We seek the share of Al replaced by In at which Al6WO12 (R-3) has a formation energy of −2.440 eV/atom. A deviation of 0.050 eV/atom is accepted. The formation energy is calculated with PBEsol, using VASP. Only the settings 0, 33.3, 50, 83.3 and 100 % can be computed. Values between them are not available.

The search starts at 100 %, which gives −1.782 eV/atom. The value from the first run is too high. That run used the outermost setting, so nothing lies further in that direction. We therefore turn to 83.3 %, and obtain −1.940 eV/atom.

A linear estimate from the last two results points to about 30 %. We take the closest setting, 33.3 %, and obtain −2.442 eV/atom. The result is close enough to −2.440 eV/atom. The search is complete after three runs.